**Progress on a search of crystals that contain cadmium by minimum direct gap**

This search covers 16 crystals that contain cadmium. The aim is a minimum direct gap of 4.217 eV, with a tolerance of 0.200 eV, and the minimum direct gap is computed with GLLB-SC in GPAW 26.7.0 for one candidate at a time. Before these calculations, the structures had already been relaxed with PBE+D3(BJ). The following table lists the mean atomic mass of each candidate, known before the search.

```
candidate    structure  mean atomic mass (u)
MgCdBr2Cl2          Cm                    61
CdCl2             R-3m                    61
CdHgI4            C2/m                   137
ZnCdBr4           C2/m                    83
MgCdCl4           P2/c                    46
ZnCd2Cl6          C2/m                    56
Cd3HgBr3Cl5         Cm                    80
ZnCdCl4           C2/m                    53
MgCdI2Br2         Pmm2                    92
CdHgI2Br2        P-4m2                   121
Cd2BrCl3          P3m1                    69
MgCdS10           C2/m                    38
CdPb2I6           P3m1                   143
ZnCd2Br6         P-3m1                    86
Cd2HgCl6          C2/m                    71
Mg2CdCl6          C2/m                    42
```

We let earlier results guide the search. For crystals that contain cadmium, those with a higher mean atomic mass have mostly shown a smaller minimum direct gap.

A first run for CdHgI2Br2 yields 2.232 eV. This falls short of the target. A candidate with a lower mean atomic mass is needed, and Cd3HgBr3Cl5, with a mean atomic mass of 80 u, gives 4.084 eV. This crystal meets the target within the tolerance, so no further candidates were needed after two runs.